This part looks for the biaxial strain in the (001) plane that gives Ni3Cu3Sn2 (Pm) an in-plane stress of −4.97 GPa, within 0.60 GPa. All runs use PET-OMat-S in UPET 0.3.1. We can only run the calculation at -3, -1.5, +1.5 and +3 %.

To begin with, we calculate at +3 % and get 5.94 GPa. With the value too high at this point, the physics helps: more stretching needs more tensile stress. Following that, the next setting is +1.5 %, which gave 3.12 GPa. A straight line through the last two runs reaches the target at about −2.8 %. The nearest available setting is −3 %, which gives −5.10 GPa. That is inside the tolerance for a target of −4.97 GPa, so we stop after three runs.